## Finding the thickness of a film with (11-20) faces that gives GaInSbAs (P3m1) a chosen ionisation energy

The goal here is to find the thickness of a film with (11-20) faces at which GaInSbAs (P3m1) has an ionisation energy of 5.229 eV, within 0.020 eV. We answer this with PBEsol, using VASP. You may choose only among 4.3, 6.4, 8.6 and 10.7 Å, since no other settings can be run.

As a starting point, we take 10.7 Å. The result is 4.824 eV. The first run was made at an extreme setting, and the result was below the target. This leaves settings on one side only. We therefore try 8.6 Å next and obtain 4.915 eV. We are closer now, but not yet there. Going further in the same direction, to 4.3 Å, yields 5.227 eV. This meets the tolerance, and the search finishes.